SiC (zinc blende): matching a target c-axis lattice thermal conductivity at 300 K by varying the strain along [111] under uniaxial stress

The question was at which strain along [111] under uniaxial stress the c-axis lattice thermal conductivity at 300 K of SiC (zinc blende) reached 609.8 W/(m K), within 4.0 W/(m K). We answered it with PET-OMAD-S+D3(BJ) calculations in UPET. The answer had to come from runs at -3, -1.5, +1.5 and +3 %. Those were the only settings allowed.

A first run at −3 % came out at 619.3 W/(m K).

The first run had used the setting at one end of the range. Its result was too high. Only settings on one side were left. The next was −1.5 %. It gave 598.0 W/(m K).

No setting met the tolerance. The target of 609.8 W/(m K) lay between the results of two neighbouring settings, −3 % and −1.5 %. Of the two, −3 % came closer, with 619.3 W/(m K). Joining the two results by a straight line gave about −2.3 % for the target.